Target: a band gap of 1.47 eV, within 0.09 eV, among 12 crystals of space group R3m that contain selenium. Each candidate is calculated in turn using HSE06@PBE in GPAW. All structures were relaxed with r2SCAN before these calculations. The candidates are listed below with their mean atomic mass, which is already known.

| candidate | mean atomic mass (u) |
|---|---|
| Zn4CdTe4Se | 96 |
| K2SeBr3Cl3 | 56 |
| BeCd3SeS3 | 65 |
| Mg2TeSe | 64 |
| Cd5Te4Se | 115 |
| Sn4Se3S5 | 73 |
| Cd2TeSe | 108 |
| Na3SbSeS3 | 46 |
| ZnCdSe2 | 84 |
| Ca2TeSe | 72 |
| RbSe3Cl | 72 |
| NaSeCN | 32 |

Among crystals of space group R3m that contain selenium, a higher mean atomic mass has mostly gone with a smaller band gap in earlier results. The choice follows this.

The first candidate is Zn4CdTe4Se, with a band gap of 1.08 eV.

The result falls short, so a lower mean atomic mass is tried: ZnCdSe2, at 84 u, gives 1.52 eV.

The search ends with this crystal, which meets the target after two runs.